Which of 14 crystals that contain arsenic has a Debye temperature of 225.6 K, within 8.0 K? To find out, I calculated the Debye temperature with PBE in VASP 6.6.1 for one candidate after another. The table below lists the mean nearest-neighbour distance of each candidate, taken from earlier calculations.

| candidate | mean nearest-neighbour distance (Å) |
|---|---|
| InAs (rock salt) | 2.8767 |
| TiAs (rock salt) | 2.5953 |
| In4AsP3 (P-43m) | 2.5976 |
| ZrCoAs (half-Heusler) | 2.5284 |
| Al4As3P (Pmm2) | 2.4360 |
| In2AsP (P-4m2) | 2.6160 |
| Ga4SbAs2P (P-42m) | 2.4777 |
| LiBeAs (P6_3/mmc) | 2.4187 |
| Ga3AsP2 (P3m1) | 2.3982 |
| BaZnAsF (P4/nmm) | 2.6320 |
| B2AsN (P-4m2) | 1.7877 |
| Al3Ga3AsP5 (Pmm2) | 2.3896 |
| Al4SbAsP2 (Pmm2) | 2.4534 |
| Ga4SbAsP2 (Amm2) | 2.4490 |

Earlier results show that, among crystals that contain arsenic, a larger mean nearest-neighbour distance mostly goes with a lower Debye temperature. This guided which candidate I tried next.

The search began with Ga3AsP2, which gave a Debye temperature of 387.5 K. Too high. I picked BaZnAsF next, with a larger mean nearest-neighbour distance of 2.6320 Å, and obtained 243.6 K. That is too high, so I moved to a crystal with a larger mean nearest-neighbour distance: InAs, at 2.8767 Å. It gave 225.7 K. That matches the target of 225.6 K within the tolerance, which makes this crystal the one sought. The search took three runs.